For Ge2Sb2Te3Se2 (Cm), we look for the share of Te replaced by S that brings the formation energy to -0.213 eV/atom, allowing a deviation of 0.003 eV/atom, and we do so by running SevenNet-0 calculations in SevenNet 0.13.0. In answering this, we are restricted to the settings at which a run can be made, namely 0, 33.3, 66.7 and 100 %.

The search opens with a run at 33.3 %, which gives -0.155 eV/atom. That lies above the target. With only one run we do not yet know which way to move, so we add a run at 100 %, which yields -0.213 eV/atom. That falls within the tolerance, so no further runs are needed, and the search is complete after two runs.